# Finding the biaxial strain in the (0001) plane at which HfTi4N5 (R-3m) reaches a target mean nearest-neighbour distance

At what biaxial strain in the (0001) plane does HfTi4N5 (R-3m) reach a mean nearest-neighbour distance of 2.110 Å, within 0.002 Å? Calculations with PET-OMAD-S in UPET can answer that, as follows. The set of settings is fixed at -2, -1, 0, +1 and +2 %, and runs outside that set are not possible.

Starting at 0 %, the calculation gives 2.123 Å. The value so far is too high. Since stretching a crystal usually moves its atoms apart, the next setting to try is -1 %, which gives 2.115 Å. Drawing a straight line through the last two points puts the target near -1.6 %. I used -2 %, the closest available setting, and got 2.107 Å. Between the neighbouring settings -2 % and -1 % the result passes through 2.110 Å, but neither run lands within tolerance, so no setting qualifies. The nearest is -2 %, giving 2.107 Å. A linear estimate between the two places the target near -1.6 %.